The aim is to find which of 13 crystals that contain indium has a minimum direct gap of 0.686 eV, within 0.100 eV. The minimum direct gap is calculated for one candidate at a time with r2SCAN in VASP 6.6.1. The crystal structures were relaxed with PBEsol before these calculations. The following table gives the known mean atomic mass of each candidate.

| candidate | structure | mean atomic mass (u) |
|---|---|---|
| YAl2InN4 | Pmmm | 39.2 |
| AlGa2InO6 | Cm | 37.7 |
| InBSbP | P3m1 | 69.6 |
| AlGaIn2P4 | R3m | 56.3 |
| GaInN2 | P-4m2 | 53.1 |
| AlGa2InSb2As2 | Pm | 84.3 |
| GaIn3As2P2 | P3m1 | 78.2 |
| GaInN2 | I-42d | 53.1 |
| Al2GaInP4 | R3m | 45.3 |
| ScGaIn2O6 | R3 | 44.0 |
| LiInTl2Cl6 | P4/mmm | 74.3 |
| ScGaIn2N4 | R-3m | 50.0 |
| In2Ge2O7 | Fd-3m | 44.3 |

The candidates are crystals that contain indium. For such crystals that contain indium, earlier results link a higher mean atomic mass with a smaller minimum direct gap in most cases. The choice relies on this link.

For the first candidate, GaInN2 (I-42d), the minimum direct gap comes out as 0.808 eV. Above target. Next is AlGaIn2P4, chosen for its higher mean atomic mass (56.3 u), with the result 1.276 eV. The result for AlGaIn2P4 moved away from the target, against the rule of thumb, so mean atomic mass alone does not decide the outcome. The search continues. Since the value is above the target, a crystal with a higher mean atomic mass is chosen next. This is InBSbP (69.6 u), which gives 0.727 eV. This crystal is the one that was looked for, and the search ends here.